Which of 14 films that contain nitrogen has a surface energy of 2.610 J/m², within 0.080 J/m²? To find out, we calculate the surface energy with PBEsol in CP2K, one candidate at a time. For each candidate, the mean nearest-neighbour distance is known from previous calculations. These values are collected here.

```
candidate	crystal structure	film	mean nearest-neighbour distance (Å)
CsCSN(100)	Pnma	8.2 Å	1.804
GeSnN2(010)	Ima2	7.7 Å	1.938
NbN(110)	I4_1md	6.1 Å	2.132
Sc5AlN6(10-10)	P31m	5.4 Å	2.017
LaNiBN(001)	P4/nmm	14.9 Å	1.904
Nb2CN(10-10)	P-3m1	10.4 Å	2.167
ZnGeN2(100)	Pna2_1	5.4 Å	1.819
YAl2N3(10-10)	P-3m1	8.1 Å	1.945
AlN(0001)	P6_3/mmc	12.6 Å	1.915
WN(10-10)	wurtzite	7.5 Å	1.967
NbNO(110)	I4_1md	7.0 Å	1.890
HfN(001)	rock salt	11.2 Å	2.205
TaN(11-20)	WC type	10.2 Å	2.152
YSc4N5(110)	C2/m	9.1 Å	2.092
```

Earlier results for films that contain nitrogen show that those with a larger mean nearest-neighbour distance mostly have a higher surface energy. We used this to guide our choice of candidates.

Our first choice is NbNO(110), with a calculated surface energy of 1.470 J/m².

That is too low. The next candidate should have a larger mean nearest-neighbour distance, so we choose Sc5AlN6(10-10), with 2.017 Å, and obtain 1.558 J/m².

Since we are below the target, we look for a larger mean nearest-neighbour distance. For Nb2CN(10-10) it is 2.167 Å, and the result is 2.667 J/m².

This crystal fulfils the target of 2.610 J/m². It is the one we were looking for, found after three runs.